The target is a density of states near the Fermi level of 0.576 states/eV per atom for Hf3Te2 (I4/mmm), within 0.004 states/eV per atom, and the variable to adjust is the share of Hf replaced by Ti. Each run was a calculation with N12 in VASP. All structures had first been relaxed with r2SCAN+D3(BJ), and these relaxed structures were then used for the calculations. The calculations were limited to the settings 0, 3.7, 6.67 and 16.67 %. Any answer therefore refers to one of these values rather than to a point in between.

The search began with a run at 6.67 %, giving 0.629 states/eV per atom.

As the value is too high and the right direction is not yet known, the next run was at 16.67 %. It gives 0.665 states/eV per atom.

The last step went the wrong way, so the next run was on the other side, at 3.7 %. It gives 0.598 states/eV per atom.

The last step went the right way but not far enough, so the next run was further on, at 0 %. It gives 0.576 states/eV per atom.

As this falls within the tolerance, no further runs were needed.